Search over biaxial strain in the (100) plane for a target volume per atom of HfCdSi2O7 (C2)

Calculations with PBEsol in VASP 6.6.1 are used to find the biaxial strain in the (100) plane at which the volume per atom of HfCdSi2O7 (C2) comes to 12.10 Å³, within 0.01 Å³. The choice of setting is confined to -2.4, -1.6, -0.8 and 0 %, as runs cannot be performed anywhere else.

A first run was made at 0 %, giving 12.20 Å³. The result so far is too high. Given that stretching a crystal usually gives it more volume, the appropriate next setting is -1.6 %, and the value obtained with it is 12.00 Å³.

Drawing a straight line through the last two results gives about -0.80 % for the target. At -0.8 %, the nearest setting available, 12.10 Å³ was found. The value is accepted, since it falls within the tolerance of the target. The search ends after three runs.